The task is to find, among 16 crystals that contain nitrogen, a crystal with an effective hole mass of 0.521 mₑ. The tolerance is 0.050 mₑ. The calculations use PBE in CP2K, one candidate at a time. We already have the band gap of each candidate from earlier calculations. The values are as follows.

| candidate | structure | band gap (eV) |
|---|---|---|
| Sc2Al2InN5 | R-3m | 0.9 |
| YSc2Al2InN6 | P1 | 2.4 |
| Zr3Sn3N8 | P-6 | 1.0 |
| ZnAl2SnN4 | Pm | 0.8 |
| Y3ScAl6In2N12 | P31m | 1.8 |
| Al2InN3 | Cm | 1.6 |
| AlGa5N6 | Cm | 2.0 |
| Ga5InN6 | Cm | 1.1 |
| Y2ScAlN4 | I4/mmm | 0.5 |
| GaAlN2 | P-6m2 | 1.6 |
| SiGe4SnN8 | Pm | 1.6 |
| Al2GaN3 | Immm | 2.4 |
| GaN | zinc blende | 1.4 |
| In3B2N5 | R3m | 0.4 |
| Y4GaN5 | R-3m | 0.6 |
| AlGaBN3 | P3m1 | 3.0 |

We use a rule from earlier results for crystals that contain nitrogen. In these crystals, the effective hole mass mostly rises with the band gap. So a larger band gap points to a larger effective hole mass.

Zr3Sn3N8 is the first candidate. It gives an effective hole mass of 1.240 mₑ.

The value is too high. We therefore choose a crystal with a smaller band gap. That crystal is In3B2N5, with 0.4 eV. It gives 0.204 mₑ.

By a straight line through the last two results, the target lies near a band gap of 0.6 eV. We take Y4GaN5, whose band gap of 0.6 eV is closest among those left. It gives 0.523 mₑ.

The result lies within the tolerance. So this is the crystal sought.